This search looks among 11 crystals of space group P3m1 for one whose minimum direct gap is 0.712 eV within 0.040 eV, calculating candidates one by one with r2SCAN in the unnamed code. All structures had previously been relaxed with rVV10, a different method from the one used for the properties. The mean atomic mass is already known for every candidate and is listed in the table below.

| candidate | mean atomic mass (u) |
|---|---|
| GeBiSb3S7 | 72.6 |
| AlBN2 | 16.5 |
| Ge2BiSbTe5 | 123.8 |
| Sc3GeSbS7 | 46.1 |
| Ga4TeSeS2 | 68.7 |
| GeBiSb3Se7 | 100.0 |
| GeBiSb3Te7 | 128.3 |
| Mo2Te3Se | 108.9 |
| WMo3Te3Se5 | 104.1 |
| Ga2PI | 74.3 |
| GeBi3SbS7 | 87.1 |

Since earlier results for crystals of space group P3m1 show a higher mean atomic mass mostly accompanying a smaller minimum direct gap, the search among them relied on this tendency. We begin with Ge2BiSbTe5, which gives 0.545 eV. This is too low, so a crystal with a lower mean atomic mass comes next: Mo2Te3Se, whose mean atomic mass is 108.9 u. It gives 0.468 eV. The result for Mo2Te3Se runs against the rule of thumb and away from the target, indicating that the mean atomic mass does not fully determine it. The search proceeds. Since the result lies below the target, we turn to a crystal with a lower mean atomic mass, namely GeBiSb3Se7 (100.0 u), which yields 0.251 eV. With GeBiSb3Se7, the result moves away from the target despite the rule of thumb, so the mean atomic mass is not the only factor. The search goes on. With the result too low, the search moves to Ga2PI, whose mean atomic mass of 74.3 u is lower, and obtains 0.604 eV. Following a linear estimate of about 66.4 u for the mean atomic mass, we choose Ga4TeSeS2, the closest remaining candidate at 68.7 u, and obtain 0.692 eV. That places it within the tolerance, and the search concludes after five runs.